This search uses rev-vdW-DF2 in VASP 6.6.1 to find out at which strain along [010] under uniaxial stress the volume per atom of Zr2Sn3Se10 (C2/m) comes to 26.19 Å³, within 0.02 Å³. The available settings are limited to -1.6, -0.8, 0, +0.8 and +1.6 %.

First up is 0 %, giving 26.11 Å³.

So far the result is too low, and stretching a crystal usually gives it more volume. That points to +1.6 %, and the run there gives 26.28 Å³.

Using a straight line through the two latest runs, the estimate is about +0.75 %. The nearest setting available is +0.8 %. Result: 26.20 Å³.

Close enough to 26.19 Å³, so no further runs are needed.